## Selecting from crystals that contain platinum by net spin moment per atom

This search goes through 10 crystals that contain platinum to find one whose net spin moment per atom is 1.456 μB, within 0.020 μB. Candidates are run one at a time with vdW-DF2 in SIESTA. Before these calculations, the structures had been relaxed with PBEsol. For each candidate, the density of states near the Fermi level is already available from earlier calculations. The values are as follows.

| candidate | structure | DOS within 0.2 eV of the Fermi level (states/eV per atom) |
|---|---|---|
| Fe3CoNiPt | Pm | 0.750 |
| MnFe3NiPt | Pm | 1.174 |
| MnFe2Pd5Pt2 | P4mm | 0.938 |
| MnCoNiPt | Pmmm | 1.229 |
| MnNiPdPt | Pmmm | 0.883 |
| MnPt7 | Cmmm | 1.179 |
| MnFe2Co5Pt2 | P4mm | 0.904 |
| MnFe2NiPt2 | P4/mmm | 0.796 |
| MnFeNiPt | Pmmm | 1.184 |
| MnFe2Ni5Pt2 | P4mm | 1.176 |

The search is guided by a trend seen in earlier results for crystals that contain platinum. Those with a higher density of states near the Fermi level mostly have a smaller net spin moment per atom.

First up is MnPt7, with a result of 0.557 μB. The result is below the target. We move to a crystal with a lower density of states near the Fermi level, Fe3CoNiPt at 0.750 states/eV per atom, and obtain 1.768 μB. A straight line through the last two results puts the target at a density of states near the Fermi level of about 0.861 states/eV per atom. Of the candidates left, MnNiPdPt comes nearest (0.883 states/eV per atom), and it gives 1.171 μB. Fitting a straight line to the last two results places the target at a density of states near the Fermi level of about 0.820 states/eV per atom. MnFe2NiPt2, at 0.796 states/eV per atom, is the closest of those left, and its result is 1.756 μB. For a target of 1.456 μB, the results so far and the search rule place the required density of states near the Fermi level between 0.796 states/eV per atom and 0.883 states/eV per atom. None of the candidates not yet tried has a density of states near the Fermi level in that window, so the search ends without a match after four runs. The best result was 1.171 μB, found for MnNiPdPt.